Matching a target formation energy within crystals that contain tellurium

We search among 14 crystals that contain tellurium for a crystal with a formation energy of -0.2683 eV/atom, within 0.0300 eV/atom. We calculate the formation energy for one candidate at a time with PBE+D3(BJ) in VASP. We list the mean nearest-neighbour distance of all candidates, taken from earlier calculations, in the table below.

| candidate | mean nearest-neighbour distance (Å) |
|---|---|
| SnTeS (Pm) | 2.7267 |
| Sb4Te5Se (R-3m) | 3.0114 |
| HfPt2TeSe5 (Cm) | 2.5575 |
| Ga5InTe6 (Cm) | 2.5894 |
| TiMoTeS3 (P3m1) | 2.4668 |
| Ga5In3Te3Se5 (P3m1) | 2.5900 |
| WMo3Te2Se4S2 (Pm) | 2.4966 |
| ScAuTeS (R3m) | 2.5109 |
| SnTeSeO8 (P3m1) | 1.7616 |
| Ga2TeS (P-6m2) | 2.4719 |
| As2Te2Se (C2/m) | 2.6223 |
| SnTeSe (R3m) | 2.9272 |
| Sc2TeSe2 (R3m) | 2.7274 |
| ZnTe (wurtzite) | 2.6354 |

In earlier results for crystals that contain tellurium, crystals with a larger mean nearest-neighbour distance mostly show a higher formation energy. The search relies on this trend. Our first calculation, for As2Te2Se, gives 0.0039 eV/atom. To bring the value down, we move to TiMoTeS3, which has a smaller mean nearest-neighbour distance (2.4668 Å). Its result is -0.9254 eV/atom. A linear estimate from the last two results places the target near a mean nearest-neighbour distance of 2.5768 Å. The nearest remaining candidate, Ga5InTe6 with 2.5894 Å, yields -0.2919 eV/atom. This makes it the crystal sought, and the search stops here.